The question considered is which biaxial strain in the (0001) plane brings the mean nearest-neighbour distance of Ge2PbTe3 (P-3m1) to 3.016 Å, with a tolerance of 0.001 Å. It is answered by PBEsol calculations in VASP. The search is restricted to the computed settings, namely -0.5, 0, +0.5 and +1 %.

Starting at -0.5 %, the value obtained is 3.003 Å.

As stretching a crystal usually moves its atoms apart, and the value obtained so far was too low, the search continued with 0 %. The result was 3.009 Å.

A straight line through the last two runs reaches the target at about +0.58 %. The nearest available setting is +0.5 %, which gives 3.015 Å.

This value lies within the tolerance of the target, and the search stops after three runs.